The goal is to find, among 14 crystals that contain indium, a crystal with a formation energy of -0.691 eV/atom. A deviation of 0.090 eV/atom is accepted. The formation energy of each candidate is computed separately with LDA in CP2K 2026.2. For each candidate, the volume per atom is already available from earlier calculations. These values are collected in the following table.

| candidate | structure | volume per atom (Å³) |
|---|---|---|
| ScGaIn2O6 | R3 | 11.4 |
| In4CdAs4S | R3m | 27.0 |
| ScIn2AsP2 | P-6m2 | 26.5 |
| InSbTe2Se | P2_1/m | 28.8 |
| InNiBr3 | Pnma | 23.6 |
| GaInPI | P4mm | 25.7 |
| AlGaIn2P4 | P-4m2 | 22.2 |
| In2GeBi2Te7 | P-3m1 | 30.4 |
| Al2Ga3InP3N3 | P31m | 15.5 |
| In5Sb2As3 | C2 | 30.0 |
| Zn2Al2GaInO8 | C2/m | 10.2 |
| ScInO3 | R3c | 11.9 |
| Ga2In4Sb3As3 | C2 | 28.5 |
| In3AsP2 | Cm | 25.8 |

The choice of candidates follows a trend seen in earlier results for crystals that contain indium. In these, a larger volume per atom usually comes with a higher formation energy. The first candidate is ScIn2AsP2. Its formation energy comes out as -0.238 eV/atom. This is too high. A crystal with a smaller volume per atom is next: InNiBr3, with 23.6 Å³. It gives -0.724 eV/atom. This crystal fulfils the target of -0.691 eV/atom. The search is complete.